**Finding the shear strain between [0001] and [1-100] that gives CsSr2AsCl2 (P-6m2) a set mean nearest-neighbour distance**

At which shear strain between [0001] and [1-100] does the mean nearest-neighbour distance of CsSr2AsCl2 (P-6m2) come to 3.1582 Å, within 0.0010 Å? We find out with PBEsol in GPAW 26.7.0. We can run the calculation only at 0, +0.75, +1.5 and +2.25 %.

Run one uses 0 % and yields 3.1692 Å. The first run used a setting at one end of the range and gave a value that is too high. Only settings on one side remain. The next run therefore uses +1.5 %, which gives 3.1539 Å. The last two runs give a linear estimate of about +1.08 %. We choose +0.75 %, the closest setting, and find 3.1614 Å. No setting meets the target of 3.1582 Å. The settings +0.75 % and +1.5 % are neighbours, and the target lies between their results. Neither result falls within the tolerance. The closest is +0.75 %, with 3.1614 Å. A straight line between the two results reaches 3.1582 Å at about +1.07 %.